Calculations with PBE in Quantum ESPRESSO 7.5 were used to find at which thickness of a film with (100) faces the electron affinity of Al4GaP5 (I-4) came to 5.0 eV, within 0.1 eV. At no setting other than 4.4, 8.7, 13.1 and 17.4 Å was a run possible.

The run at 13.1 Å came first and gave 4.7 eV.

Because the value was too low and the direction of change was not yet known, 17.4 Å was tried next, with a result of 4.6 eV.

The last step had gone the wrong way, so the next run was made on the other side, at 8.7 Å. It gave 4.8 eV.

Since the previous step had not gone far enough, the next run went on to 4.4 Å. It gave 5.0 eV.

The result lay within the tolerance around the target of 5.0 eV, so no further run was made.